We used UPET 0.3.1 with PET-OMAD-S to work out which biaxial strain in its plane gave ZrTiSn2S8 (single layer) a film height of 2.99 Å, allowing 0.01 Å either way. Only the settings 0, +1, +2 and +4 % are admissible for the calculations.

At +2 %, the starting point, the calculation gave 2.91 Å. Since the result was too low and one run said nothing about the direction, the next run went at +1 %. It came out at 2.95 Å.

Going by a straight line through the two latest results, the target sat at roughly 0.0 %. The closest setting on offer was 0 %, which came out at 2.98 Å. That landed within the tolerance, which ended the search.